**Reaching a set minimum direct gap in MgH2 (rutile) by adjusting the pressure**

For MgH2 (rutile), the pressure is varied until the minimum direct gap reaches 4.594 eV within 0.020 eV. Each run is a PBEsol calculation in Elk. At present, the runs are limited to 0, 2.5, 5 and 7.5 GPa.

At 0 GPa, the starting run gives 4.414 eV. Starting from an end of the range produced a value that was too low, so all remaining candidates lie on one side. Next in line is 5 GPa, with a result of 4.633 eV. The runs at 0 GPa and 5 GPa enclose the target. At 2.5 GPa, between them, the result is 4.534 eV. No setting meets the tolerance. The target of 4.594 eV lies between the results for 2.5 GPa and 5 GPa, which are neighbouring settings, but neither is close enough. The closer one is 5 GPa, with 4.633 eV. A straight line between the two results reaches the target at about 4.0 GPa.